We seek, among 13 crystals that contain sulfur, one with an effective hole mass of 0.47 mₑ (tolerance 0.02 mₑ). Candidates are calculated one by one with PBEsol in VASP. We begin with the minimum direct gap of each candidate, known from earlier calculations.

```
candidate          minimum direct gap (eV)
ZnBeS2 (P-4m2)                        3.06
NbAsS4 (I-4)                          0.49
ZnCd6Te6S (Cm)                        0.58
Sn2Se3S (C2)                          1.15
Zn4TeSe2S (P-42m)                     1.00
Al2CdS4 (spinel)                      2.52
Zn2Pb6Se5S3 (Pm)                      0.53
Mg6Te2Se3S (P3m1)                     1.50
Zn6TeSe3S2 (Pm)                       0.90
Mg3HgTe3S (Pmm2)                      1.07
NaInS2 (R-3m)                         2.00
Cs2HgS2 (Pbam)                        2.28
CaHfS3 (P3m1)                         1.44
```

In earlier results for crystals that contain sulfur, the minimum direct gap and effective hole mass mostly rise together, a larger minimum direct gap going with a larger effective hole mass. This shapes the choice. Candidate 1 is Al2CdS4, with an effective hole mass of 0.65 mₑ. Too high. We therefore take Cs2HgS2, whose minimum direct gap is smaller (2.28 eV), and obtain 2.92 mₑ. For Cs2HgS2 the value moved the wrong way, so the minimum direct gap is clearly not the only factor. The search carries on. Since the value exceeds the target, we choose a smaller minimum direct gap: NbAsS4 (0.49 eV), which gives 0.47 mₑ. This is the crystal we were looking for, so the search ends here.